# A search among films that contain oxygen for a chosen ionisation energy

Goal: an ionisation energy of 7.57 eV, to within 0.20 eV. The candidates are 15 films that contain oxygen. PBEsol calculations in VASP are run for one at a time.

Below is the band gap of each candidate, taken from earlier calculations.

| candidate | crystal structure | film | band gap (eV) |
|---|---|---|---|
| Al2In2S5O(100) | C2 | 4.5 Å | 0.7 |
| MgSiO3(100) | C2/m | 20.7 Å | 3.3 |
| SnSiO4(010) | Cmmm | 6.4 Å | 1.6 |
| Ca4P2O(100) | I4/mmm | 11.1 Å | 0.2 |
| TiO2(10-11) | P6_222 | 3.9 Å | 2.7 |
| K4C4S3N4O(010) | – | 13 Å, O at the surface | 4.3 |
| Mg2ZnO3(001) | Immm | 13.5 Å | 1.4 |
| SrWO4(001) | I4_1/a | 8.9 Å | 4.4 |
| Al2GaInO6(10-10) | P-3m1 | 11.0 Å | 1.6 |
| BaScIO2(100) | Cmcm | 9.1 Å | 0.3 |
| SrCaO4(100) | I422 | 9.7 Å | 2.4 |
| Hf3Ti2O10(100) | – | 9 Å, Ti at the surface | 1.5 |
| TiGeO4(100) | Pmn2_1 | 4.4 Å | 0.9 |
| GeO2(100) | P4_32_12 | 5.0 Å | 3.4 |
| ZrO2(100) | – | 10 Å, O at the surface | 3.5 |

Earlier results for films that contain oxygen show a trend. Those with a larger band gap mostly have a higher ionisation energy. This guides the choice. The first candidate is GeO2(100). Its ionisation energy comes out at 8.47 eV. That is too high. So a crystal with a smaller band gap comes next: TiO2(10-11), whose band gap is 2.7 eV. It gives 7.47 eV. That is close enough to 7.57 eV. The search ends after two runs.